Goal: find a crystal among 15 crystals that contain lead with a minimum direct gap of 1.669 eV ± 0.100 eV. Each candidate gets its own SCAN run in VASP 6.6.1. All structures come from an earlier relaxation with r2SCAN.

The mean atomic mass is already known for each candidate:

```
candidate   structure  mean atomic mass (u)
CaZr2PbO6       I-42m                  52.6
HfSi3PbO9       P-6c2                  43.9
ZnPbSeS        P6_3mc                  95.9
Zr2HfPb3O9       Cmmm                  75.1
Nb2SnPb3O9         Cm                  71.3
TiPbSO2        P4/mmm                  63.8
ZrTi2Pb3O9       Pmm2                  63.5
ZrTiPb2O6        I4mm                  64.9
PbSe        rock salt                 143.1
GePb3Se4       P4/mmm                 126.3
ZnPbO2         P2_1/m                  76.1
HfTi2Pb3O9       Cmmm                  69.3
ZrSnPb2O6         R3m                  72.0
Sr2TiPbO6      P4/mmm                  52.6
MgCdPb2P4         I-4                  84.4
```

Among crystals that contain lead, a higher mean atomic mass has mostly gone with a smaller minimum direct gap in earlier results, so the search uses that as a guide. The first run is for ZrTiPb2O6: 3.057 eV. The result is above the target, so the next candidate should have a higher mean atomic mass. ZnPbSeS has 95.9 u and comes out at 1.635 eV. That matches the target of 1.669 eV, and the search is done after two runs.